# Tuning the mean nearest-neighbour distance of NaH (rock salt) by share of Na replaced by Rb

Target: mean nearest-neighbour distance of 2.42 Å for NaH (rock salt), within 0.03 Å. Setting to vary: share of Na replaced by Rb. Calculations with PBE in VASP. The available settings are 0, 25, 50, 75 and 100 %. Nothing in between can be run.

First run at 75 %: 2.92 Å. Over the target. A second setting is needed, 25 %. Result is 2.64 Å.

Right direction, not far enough. Next: 0 %. It gives 2.41 Å. This meets the target of 2.42 Å. Done after three runs. Interpolated: 2.42 Å exactly at about 1.1 %.